Question: at which biaxial strain in the (0001) plane does the band gap of Mo2Se3S (P3m1) reach 0.697 eV, within 0.006 eV? Calculations with PBE in FLEUR MaX-R8.1 answer it. Before these calculations, each structure was relaxed with PBE+D3(BJ). Runs are possible only at the following settings: -1.5, -0.75, 0, +0.75 and +1.5 %.

Starting at 0 %, the result is 0.664 eV. Since the value is too low and the direction is not yet known, the next run is at +1.5 %. It gives 0.576 eV. A straight line through the last two runs reaches the target at about -0.56 %. The nearest available setting is -0.75 %, which gives 0.680 eV. Since the last step fell short, the search goes on to -1.5 %, which gives 0.701 eV. That is within the tolerance. The search stops here, after four runs. Exactly 0.697 eV would lie at about -1.357 %, by interpolation between runs.